Dependence of the volume per atom of GaIn3As4 (Amm2) on pressure

Calculations with MACE-MPA-0 in MACE are used to find the pressure at which GaIn3As4 (Amm2) has a volume per atom of 26.384 Å³, within 0.200 Å³. Runs are possible only at the following settings: 0, 2, 4, 6 and 8 GPa.

A value of 28.295 Å³ results from the initial run at 0 GPa. The value obtained so far is too high. Since pressure lowers the volume per atom, 2 GPa was run next, and 27.325 Å³ was obtained. By linear estimate, the target should be reached at about 3.9 GPa. The next run is therefore made at 4 GPa, which gives 26.508 Å³. The result is close enough to 26.384 Å³, so the search is ended. In total, three runs were made.